I wanted to find the thickness of a film with (0001) faces at which Ni (hcp) has a mean nearest-neighbour distance of 2.433 Å (tolerance 0.001 Å), so I ran Quantum ESPRESSO with PBEsol at several settings. Any run I do has to be at one of 4, 8, 12.1 and 16.1 Å, as no other settings are possible.

My first run, at 16.1 Å, gave 2.438 Å. The value from my first run was too high, and that run had used the last setting available in that direction. That left one side only, so I tried 12.1 Å and got 2.436 Å.

I was heading the right way but hadn't reached the target, so I tried 8 Å next. The result was 2.433 Å. This is close enough to 2.433 Å, and the search ended with that run.

Here is the full list of runs, in the order I ran them.

```
thickness (Å)  mean nearest-neighbour distance (Å)
16.1                                         2.438
12.1                                         2.436
8                                            2.433
```